We wish to determine the pressure that brings the density of CaTaFePbO6 (F-43m) to 7.917 g/cm³, to within 0.030 g/cm³. The calculations are made in UPET with PET-OMat-S. The calculations can be carried out only at the following settings: 0, 3, 6, 9 and 12 GPa.

The first run, at 9 GPa, gives 8.291 g/cm³. The current value is too high. From physics we expect the following: pressure raises the density. Following this, we continue with 6 GPa and obtain 8.089 g/cm³. Assuming a straight line through the two most recent points, we expect the target at about 3.4 GPa. The run at 3 GPa, the nearest available setting, gives 7.906 g/cm³. This is within the tolerance of the target, so the search ends here after three runs.